The task is to find the pressure at which the mean nearest-neighbour distance of SnTeSe (P6_3mc) reaches 2.9290 Å, within 0.0010 Å. This is answered by calculations with PBE+D3(BJ) in VASP 6.6.1. The settings for which runs can be made are limited to 0, 0.5, 1 and 1.5 GPa. Values between or beyond these cannot be calculated.

The first run, at 1.5 GPa, gives 2.9072 Å.

It is known that pressure usually brings the atoms closer together. As the value so far is too low, the next setting lies on the side this indicates, and the run at 1 GPa gives 2.9140 Å.

A straight line through the last two runs reaches the target at about −0.10 GPa. The nearest available setting is 0 GPa, which gives 2.9285 Å.

This lies within the tolerance of the target value, and no further runs are needed.